We search for the biaxial strain in the (001) plane that brings the maximum zone-centre phonon frequency without LO shift of Al2RhIr (P4/mmm) to 430.5 cm⁻¹ ± 1.0 cm⁻¹. All runs use r2SCAN in VASP. The available settings are -1, 0, +1 and +2 %. No other settings can be run.

The first run, at -1 %, gives 436.5 cm⁻¹. The starting setting was at the edge of the range, and its value is too high. So the search can only move one way. Next is 0 %, with a result of 431.1 cm⁻¹. That is close enough to 430.5 cm⁻¹. No further runs are needed.